We calculate the maximum zone-centre phonon frequency without LO shift of 8 crystals of space group Pmc2_1 with PET-MAD-S 1.6 in UPET, one candidate at a time, until one comes within 5.0 cm⁻¹ of 294.6 cm⁻¹. From earlier calculations, the volume per atom of every candidate is already known:

\begin{tabular}{lr}
\hline
candidate & volume per atom (Å³) \\
\hline
Pt2SiGe & 15.81 \\
Pt2SiSn & 17.81 \\
Pt2SiPb & 19.68 \\
ZrTiSi2 & 16.36 \\
ZrSiC2 & 13.05 \\
TiMoSi2 & 14.23 \\
MgZnSe2 & 24.53 \\
Si3Ge & 20.78 \\
\hline
\end{tabular}

The search draws on a trend seen in earlier results for crystals of space group Pmc2_1: a larger volume per atom mostly comes with a lower maximum zone-centre phonon frequency without LO shift.

Our first calculation is for Pt2SiPb, with a result of 356.9 cm⁻¹. The result is above the target. Next is Si3Ge, whose volume per atom is larger at 20.78 Å³, and it comes out at 488.4 cm⁻¹. For Si3Ge, the value went the wrong way despite the rule of thumb. The volume per atom does not tell the whole story. We need to come down, so we try MgZnSe2, whose volume per atom of 24.53 Å³ is larger. The calculation gives 297.3 cm⁻¹. This is the crystal we were looking for, and the search ends here.